The question is at which pressure the density of Al4SbAsP2 (Pmm2) reaches 3.611 g/cm³, within 0.020 g/cm³. This can be answered with calculations using revTPSS in VASP. Runs can be set up at 0, 2, 4 and 8 GPa, but not at any setting other than these.

The first calculation is at 0 GPa and yields 3.286 g/cm³. So far the result is too low, and because pressure raises the density, the search moves to 4 GPa. That run gives 3.453 g/cm³.

The linear estimate from the last two runs is about 7.8 GPa. The nearest setting I can use is 8 GPa, and it gives 3.598 g/cm³. This result is close enough to 3.611 g/cm³, and the search ends after three runs.

Here are all the runs described above, in the order they were made:

```
pressure (GPa),density (g/cm³)
0,3.286
4,3.453
8,3.598
```